The aim is to find, among 13 crystals of space group P-6m2 that contain nickel, a crystal whose elastic constant C12 is 97.29 GPa to within 6.00 GPa. Candidates were calculated one after another using SevenNet-0 in SevenNet.

The volume per atom of each candidate is known from earlier calculations and is listed in the table below.

| candidate | volume per atom (Å³) |
|---|---|
| NiCuPt2 | 13.9 |
| CaNi4Si2Pb | 16.4 |
| NiRu5 | 13.3 |
| LiNi6P4 | 11.8 |
| Ni2BiSb | 18.6 |
| Co4NiGe | 11.3 |
| YCo4Ni | 13.8 |
| NiCuIr2 | 13.1 |
| Co3Ni5Ru2 | 11.6 |
| YAlNi4 | 14.2 |
| CoNiRu2 | 12.5 |
| CoNiPd2 | 13.5 |
| NbNi6Mo | 12.1 |

Within crystals of space group P-6m2 that contain nickel, the volume per atom and the elastic constant C12 have mostly moved in opposite directions in earlier results, those with a larger volume per atom having a lower elastic constant C12. The next candidate is chosen accordingly.

A first calculation on Co3Ni5Ru2 yields 217.35 GPa. The value lies above the target. CaNi4Si2Pb, whose volume per atom is larger at 16.4 Å³, is therefore calculated next and gives 90.12 GPa. To raise the result, a candidate with a smaller volume per atom is needed. NiCuPt2, at 13.9 Å³, gives 232.33 GPa. To lower the result, a candidate with a larger volume per atom is needed. YAlNi4, at 14.2 Å³, gives 98.51 GPa. The search ends with YAlNi4, whose value of 98.51 GPa meets the target. In total, four runs were needed.